Which of 12 crystals that contain niobium reaches an elastic constant C12 of 186.7 GPa, to within 5.0 GPa? Candidates are calculated in turn with SevenNet-l3i5 in SevenNet.

The table below lists the formation energy of every candidate, taken from earlier calculations.

| candidate | structure | formation energy (eV/atom) |
|---|---|---|
| Ba2TiNbO6 | P4/mmm | -2.929 |
| KNaNb2O6 | R3 | -2.423 |
| Cs3NbO8 | I-42m | -1.355 |
| HfTi4NbN6 | P3m1 | -1.622 |
| LiNb4O5F | P4/mmm | -2.177 |
| Nb5Al2C3 | R-3m | -0.556 |
| NbAl5CuW | P4/mmm | -0.208 |
| HfNbC2 | P-6m2 | -0.645 |
| BaNbO3 | cubic perovskite | -2.764 |
| TiNbCo6 | P-6m2 | -0.231 |
| NbPbO3 | cubic perovskite | -1.921 |
| Nb2AlCo7Mo3 | R3m | -0.183 |

Earlier results show a trend among crystals that contain niobium: the formation energy and the elastic constant C12 mostly rise together, so a higher formation energy points to a higher elastic constant C12. The candidates are chosen accordingly. First, Nb5Al2C3 is calculated, giving an elastic constant C12 of 128.6 GPa. This is too low, so a crystal with a higher formation energy is next: Nb2AlCo7Mo3, with -0.183 eV/atom. It gives 205.6 GPa. The last two results, taken along a straight line, suggest a formation energy of roughly -0.275 eV/atom. Among the candidates left, TiNbCo6 with -0.231 eV/atom is the closest match and gives 184.0 GPa. This crystal is the one sought, which ends the search after three runs.